Our task is to find, among 8 crystals with the cubic perovskite structure, a crystal whose effective electron mass is 0.161 mₑ, within 0.010 mₑ. Each candidate is calculated in turn with AM05, using SIESTA. We start from values of minimum direct gap that were already calculated for every candidate:

```
candidate  minimum direct gap (eV)
BaTiO3                         1.9
CaSiO3                         4.6
TaAgO3                         2.1
CsGeBr3                        0.5
CsGeCl3                        0.8
SrTiO3                         2.2
AgNbO3                         1.5
BaZrO3                         3.3
```

To choose the next candidate, we use a trend seen in earlier results for crystals with the cubic perovskite structure: where the minimum direct gap is larger, the effective electron mass is mostly larger as well. Our first candidate, SrTiO3, has an effective electron mass of 0.530 mₑ. The result is above the target. We therefore try CsGeBr3, with a smaller minimum direct gap of 0.5 eV, and obtain 0.102 mₑ. A linear estimate from the last two results points to a minimum direct gap of about 0.7 eV. Of those left, CsGeCl3 is nearest at 0.8 eV. It gives 0.158 mₑ. This is the crystal we were looking for, and the search ends here after three runs.